## The share of W replaced by Nb at which W3MoSe2S6 (single layer) reaches a target formation energy

Runs with MACE-MPA-0 in MACE are used to determine the share of W replaced by Nb at which W3MoSe2S6 (single layer) has a formation energy of -0.8915 eV/atom, within 0.0080 eV/atom. The settings open to calculation are limited to 0, 33.3, 66.7 and 100 %.

The initial calculation, at 33.3 %, returns -0.8263 eV/atom.

Too high, but with only one point the direction is unclear. A second run at 66.7 % gives -0.8919 eV/atom.

This meets the target within the tolerance, so the search is complete after two runs.

By interpolation, a value of exactly -0.8915 eV/atom corresponds to about 66.5 %.